### Matching a target shear modulus within crystals that contain gallium

We ask which of 10 crystals that contain gallium has a shear modulus of 25.4 GPa, within 1.0 GPa, and calculate the shear modulus one candidate at a time with PET-OMAD-S in UPET. Earlier calculations give the formation energy of each candidate, as the table lists.

\begin{tabular}{lrr}
\hline
candidate & structure & formation energy (eV/atom) \\
\hline
GaIn5As6 & P31m & -0.2088 \\
GaAs & NiAs type & -0.0237 \\
Al2Ga4SbAs5 & Cm & -0.2979 \\
Al3Ga6InSb2P12 & C2 & -0.2397 \\
ScGa5N6 & Cm & -0.7728 \\
AlGa2In2As5 & R3m & -0.2631 \\
GaInSb2 & R-3m & 0.0209 \\
Ga6As5N & P31m & -0.2816 \\
AlGaIn4P6 & Cm & -0.2814 \\
Li2Ga5 & P4/mbm & -0.1877 \\
\hline
\end{tabular}

The search draws on earlier results for crystals that contain gallium, in which the shear modulus is mostly lower where the formation energy is higher.

Our first calculation, on Li2Ga5, returns 19.6 GPa. Since the value lies below the target, we choose a lower formation energy and calculate AlGa2In2As5 (-0.2631 eV/atom), which gives 30.0 GPa. From a linear estimate, the target lies at a formation energy of about -0.2297 eV/atom. Among the candidates left, Al3Ga6InSb2P12 is closest with -0.2397 eV/atom, giving 27.5 GPa. Since the value lies above the target, we choose a higher formation energy and calculate GaIn5As6 (-0.2088 eV/atom), which gives 25.5 GPa. This crystal is the one the search looks for, so it ends here.